### Screening crystals of space group Immm for a target minimum direct gap

This search covers 14 crystals of space group Immm. The aim is a minimum direct gap of 2.9 eV, with a tolerance of 0.1 eV, and the minimum direct gap is computed with r2SCAN in VASP 6.6.1 for one candidate at a time. Earlier calculations already give the formation energy for every candidate. These values are collected here.

| candidate | formation energy (eV/atom) |
|---|---|
| Lu2TaNbO8 | -3.395 |
| SnPb2Se3 | -0.587 |
| HfTi2SiO8 | -3.306 |
| ScIn2N3 | -0.669 |
| CaS2 | -1.488 |
| GaSnCl5 | -1.069 |
| Si2GeSnO8 | -2.293 |
| Zr4HfO10 | -3.767 |
| Mg3Cd2O5 | -2.255 |
| BaS2 | -1.652 |
| Mg5Se4S | -1.497 |
| SrS2 | -1.581 |
| ZrSi2O6 | -2.413 |
| Ca5Se4S | -2.342 |

Within crystals of space group Immm, earlier results link a higher formation energy to a smaller minimum direct gap in most cases. This relation shapes the choice of candidates. We started with Mg5Se4S, which gives 2.5 eV. Too low. We therefore moved to a lower formation energy and took BaS2, with -1.652 eV/atom. It yields 1.7 eV. The result for BaS2 moved away from the target, against the rule of thumb, so the formation energy is not all that counts. Since the value is too low, we picked Lu2TaNbO8, which has a lower formation energy of -3.395 eV/atom. The result is 2.8 eV. That matches the target of 2.9 eV within the tolerance, and the search ends after three runs.